To find out at which share of Zn replaced by Cd the mean nearest-neighbour distance of Zn4TeSe2S (P-42m) equals 2.426 Å within 0.010 Å, a series of r2SCAN runs was made in VASP 6.6.1. Runs exist for 0, 25, 50, 75 and 100 % and for no other settings.

The search begins at 50 %, with a result of 2.487 Å.

Too high so far. To see which way the value moves, we add a run at 100 %, which gives 2.630 Å.

Drawing a straight line through the last two results puts the target near 29 %. The nearest setting we can use is 25 %, with a result of 2.455 Å.

That moved toward the target but fell short, so we continue to 0 % and get 2.427 Å.

This lands within the tolerance around the target of 2.426 Å, so no further runs are needed.

Here are all the runs described above, in the order they were made.

| share replaced (%) | mean nearest-neighbour distance (Å) |
|---|---|
| 50 | 2.487 |
| 100 | 2.630 |
| 25 | 2.455 |
| 0 | 2.427 |